To find, among 11 crystals of space group P3m1, the one with a minimum direct gap of 3.5 eV, within 0.1 eV, I calculated the candidates one by one using r2SCAN in the unnamed code. Earlier calculations give the volume per atom for every candidate, and I have collected these in the following table.

| candidate | volume per atom (Å³) |
|---|---|
| Si5GeC6 | 10.589 |
| Zn5CdTe6 | 29.643 |
| Cd4Te2SeS | 31.021 |
| Cd3Te2S | 31.775 |
| Al2GaSb3 | 29.265 |
| Al3SbAsP | 24.119 |
| Zn2CdO3 | 13.165 |
| AlIn5Sb6 | 34.192 |
| Sr3SiS | 35.015 |
| Al2GaB3N6 | 8.329 |
| Al5InP6 | 21.365 |

In earlier results for crystals of space group P3m1, the ones with a larger volume per atom mostly have a smaller minimum direct gap, so I picked candidates with that in mind.

To begin with I took Zn5CdTe6, which gave 1.5 eV. To bring the value up, the next candidate needed a smaller volume per atom, so I took Zn2CdO3 (13.165 Å³), which gave 0.4 eV. The rule of thumb failed for Zn2CdO3, whose result lay further from the target, so the volume per atom alone does not settle it. The search continued from that point. Since the result was below the target, I moved to Al2GaB3N6, with a smaller volume per atom of 8.329 Å³, and got 4.2 eV. From a straight line through the last two results I estimated a volume per atom of about 9.220 Å³, and Si5GeC6, at 10.589 Å³, was the closest one still untried. Its result was 3.5 eV. This is therefore the crystal the search was meant to find, reached after four runs.